Among 12 crystals that contain bismuth, we search for one whose formation energy is −2.6934 eV/atom within 0.1000 eV/atom. The candidates are calculated one by one with LDA, using the unnamed plane-wave code.

The table below gives the volume per atom for each candidate, taken from earlier calculations.

```
candidate  structure  volume per atom (Å³)
GaBi            R-3m                 24.79
Li2BiSbO6       P4/m                 11.68
SrNbBiS6        P312                 23.30
WBi2O6          Aea2                 13.25
Mg4Bi2Se      P4/mmm                 26.98
LuTi2BiO6     P4/mmm                 11.40
Sr2TaBiO6       I4/m                 14.19
BaBiClO2        Cmcm                 20.42
TaPb2BiO6       Amm2                 15.93
AlGaBiAs         R3m                 26.45
ZnBi            Pbca                 25.34
In4Bi3Sb       P-43m                 35.88
```

Earlier results for crystals that contain bismuth show that those with a larger volume per atom mostly also have a higher formation energy. We used this to guide the choice of candidates.

We start with GaBi, which gives 0.1782 eV/atom.

The result is above the target. We therefore pick LuTi2BiO6, whose volume per atom is smaller at 11.40 Å³, and obtain −2.8030 eV/atom.

The next candidate is chosen with a straight line through the last two results, which meets the target at a volume per atom of about 11.89 Å³. This is closest to Li2BiSbO6 (11.68 Å³), which gives −1.5286 eV/atom.

After three runs, the search ends without a match. The results so far and the rule that guided the search both point to a wanted crystal with a volume per atom between 11.40 Å³ and 11.68 Å³, but none of the candidates not yet tried falls in that range. The closest result was that of LuTi2BiO6, at −2.8030 eV/atom.